Using PBEsol in VASP, we look for the strain along [1-100] under uniaxial stress that brings the volume per atom of TiSi4C5 (R3m) to 10.78 Å³, within 0.01 Å³. Any answer must be taken from the settings that can actually be run, which are -1, 0, +1 and +2 %.

The search begins with a run at +2 %, giving 10.98 Å³. The current value is too high. It is known that stretching a crystal usually gives it more volume, so 0 % is the sensible next step. The run at 0 % gives 10.85 Å³.

From a straight line through the last two runs, the target should lie near −1.1 %. A run at −1 %, the nearest setting on offer, gives 10.78 Å³. That is close enough to the target of 10.78 Å³, and the search stops after three runs.

The runs mentioned on this page are tabulated below in the sequence they were done.

```
strain (%)  volume per atom (Å³)
2                          10.98
0                          10.85
−1                         10.78
```